At which biaxial strain in the (001) plane does the density of LaAlO3 (cubic perovskite) come to 6.43 g/cm³, within 0.01 g/cm³? This was determined from PBEsol calculations in VASP. The available settings are limited to 0, +0.8, +1.6 and +2.4 %.

The first run, at +1.6 %, gives 6.49 g/cm³. The value so far is too high. Since stretching a crystal usually lowers its density, the next run uses +2.4 %, which gives 6.42 g/cm³. This falls within the tolerance, so the search is complete after two runs. Interpolating between the runs, a value of exactly 6.43 g/cm³ is estimated at about +2.286 %.